The task is to find the biaxial strain in the (001) plane at which the in-plane stress of TaNbRu6 (P4/mmm) reaches 6.40 GPa, within 0.70 GPa. LDA calculations in VASP provide the answer. The setup permits calculations at -1.6, -0.8, +0.8 and +1.6 % and at no other settings.

At −1.6 %, the first run yields −7.15 GPa.

The current result is too low, and more stretching needs more tensile stress. The search therefore tries −0.8 % next and obtains −3.27 GPa.

The step helps but does not reach the target. The next run, at +1.6 %, gives 6.03 GPa.

That result meets the tolerance, and the search ends after three runs.